### Using biaxial strain in the (0001) plane to adjust the minimum direct gap of Ca3WO6 (R-3)

For Ca3WO6 (R-3), the minimum direct gap depends on the biaxial strain in the (0001) plane. We look for the setting that gives 3.270 eV, within 0.008 eV, using LDA in SIESTA 5.4.2. These results rest on structures relaxed with r2SCAN, which is another method than the one used here. Only a fixed set of settings can be run: -2, -1, 0, +1 and +2 %.

At 0 %, the starting point, the value comes out as 3.237 eV. That is too low. One run does not show which way to go, so a second run follows at +2 %. It gives 3.156 eV. A straight line through the last two runs reaches the target at about -0.8 %. The nearest available setting is -1 %, which gives 3.275 eV. This meets the target of 3.270 eV within the tolerance. The search took three runs.